**Share of Cu replaced by Ni as a handle on the mean nearest-neighbour distance of AlCu (C2/m)**

We look for the share of Cu replaced by Ni that gives AlCu (C2/m) a mean nearest-neighbour distance of 2.4536 Å, within 0.0030 Å, using PBE calculations in the unnamed plane-wave code. You may choose from 0, 20, 60, 80 and 100 %, and no other settings are possible.

At 100 %, the first run gives 2.4200 Å. Since the starting setting was an extreme one and its result came out too low, the search can only move in one direction. Trying 60 % gives 2.4328 Å.

Since the last step did not go far enough, we continue to 0 % and get 2.4718 Å. Drawing a straight line through the last two results gives an estimate of about 28 %. We run at 20 %, the nearest available setting, and get 2.4544 Å. The target of 2.4536 Å is now met within the tolerance, and the search is complete.